At which share of Ta replaced by Nb does the lattice parameter c of K3Ta3B2O12 (P-62m) reach 3.902 Å, within 0.001 Å? We answer this with r2SCAN calculations in VASP. Calculations are available only at 0, 33.3, 66.7 and 100 %.

The run at 33.3 % returns 3.906 Å. A second point is needed, as the value is too high and its trend unknown. At 100 %, it is 3.898 Å. The linear estimate is about 67 %. Its nearest available setting, 66.7 %, returns 3.902 Å. With this result within tolerance, the search for 3.902 Å ends.